At which strain along [110] under uniaxial stress does the density of FeSi (P2_13) reach 6.509 g/cm³, within 0.008 g/cm³? Calculations with PET-MAD-S 1.6+D3(BJ) in UPET answer this. The possible settings are -1.5, 0, +1.5 and +3 %, and no others.

The first run, at 0 %, gives 6.608 g/cm³. +1.5 % is run next, because the value is too high and stretching a crystal usually lowers its density. It gives 6.557 g/cm³. A linear estimate from the last two runs puts the target at about +2.9 %, so we run the closest setting, +3 %, and get 6.506 g/cm³. This lies close enough to the target of 6.509 g/cm³, and the search is complete after three runs.